We set out to find which biaxial strain in the (0001) plane gives GeSb2S4 (R3m) a mean nearest-neighbour distance of 2.655 Å, within 0.001 Å, by calculating with rev-vdW-DF2 in VASP. Any answer has to come from a short list, since runs are available at -2.4, -1.6, -0.8 and 0 % and nowhere in between.

A first calculation at 0 % comes out at 2.661 Å. At this point the value is too high. It is well established that stretching a crystal usually moves its atoms apart, so -0.8 % is the sensible next step. It gives 2.654 Å. Close enough to the target of 2.655 Å, that result ends the search.